### Which share of S replaced by Cl brings ZnCu2GeS4 (I-42m) to the target lattice parameter a?

This part looks for the share of S replaced by Cl that gives ZnCu2GeS4 (I-42m) a lattice parameter a of 5.3054 Å, within 0.0030 Å. All runs use r2SCAN in the unnamed code. We can only run the calculation at 0, 3.12, 5 and 12.5 %.

To begin with, we calculate at 12.5 % and get 5.3419 Å. A first run at the outermost setting gave a value that was too high. The only way to go from there is toward the other end, so we tried 5 % next and got 5.3059 Å. With that, the result is within the tolerance and the search is done.